For Cu6Pt (R-3m), the aim is a lattice parameter c of 42.91 Å within 0.04 Å. The pressure is varied, and each setting is calculated with WC in SIESTA. The available settings for this search are 0, 2.5, 5 and 10 GPa, so the answer has to be taken from these alone.

The initial setting is 2.5 GPa, and it gives 43.11 Å. With the value too high, the choice of the next setting follows from the fact that pressure usually shortens the lattice parameters. Accordingly, 5 GPa is tried next, and it yields 42.92 Å. This lies within the tolerance, which completes the search.